## Which of the crystals of four elements reaches a wanted formation energy

Here I try to find, out of 10 crystals of four elements, one whose formation energy is -0.741 eV/atom within 0.100 eV/atom. Each candidate is calculated separately with MACE-MPA-0 in MACE 0.3.16. The mean nearest-neighbour distance of each candidate is known from earlier calculations and is listed below.

```
candidate   structure  mean nearest-neighbour distance (Å)
SrSnCO           P3m1                                2.204
NiPd2RuGe2      P-6m2                                2.517
KZr2BiO6         C2/m                                2.122
Ca2SiGeO6       Fm-3m                                1.969
CsPbBr2Cl      P4/mmm                                3.180
SnPbSeS          Pmm2                                2.896
MgCd2Ag4Sn       R-3m                                2.886
BaZr3Pb2O9       Amm2                                2.168
AlGaIn6Se8       Amm2                                2.650
MgSc2ZrO6      P2_1/c                                2.063
```

Among crystals of four elements, those with a larger mean nearest-neighbour distance have mostly shown a higher formation energy in earlier results. I relied on this when selecting candidates.

The first candidate is MgCd2Ag4Sn, with a formation energy of -0.079 eV/atom. Too high, so next comes AlGaIn6Se8 with a smaller mean nearest-neighbour distance of 2.650 Å, giving -0.538 eV/atom. From a straight line through the last two points, the target should lie at a mean nearest-neighbour distance of about 2.546 Å. Among the remaining crystals, NiPd2RuGe2 at 2.517 Å is closest. It gives -0.241 eV/atom. Contrary to the rule of thumb, NiPd2RuGe2 took the value further from the target. The mean nearest-neighbour distance clearly does not decide everything, and I go on. To bring the value down, I pick SrSnCO, with a smaller mean nearest-neighbour distance (2.204 Å), and get -0.743 eV/atom. This is the crystal I was looking for.